### Dependence of the lattice parameter c of GaAuTe2 (R-3m) on the pressure and choice of a working point

The aim of this experiment is to find the pressure at which GaAuTe2 (R-3m) has a lattice parameter c of 19.823 Å, with a tolerance of 0.020 Å. The runs use PBE in VASP. Within this protocol, a run can be made at each of 0, 1, 2 and 4 GPa, and at no setting outside this list.

We begin at 1 GPa, which yields 19.923 Å.

So far the result is too high. It is known that pressure usually shortens the lattice parameters. The search therefore continues with 2 GPa, and the calculation returns 19.823 Å. This value satisfies the tolerance, so the protocol stops at this point.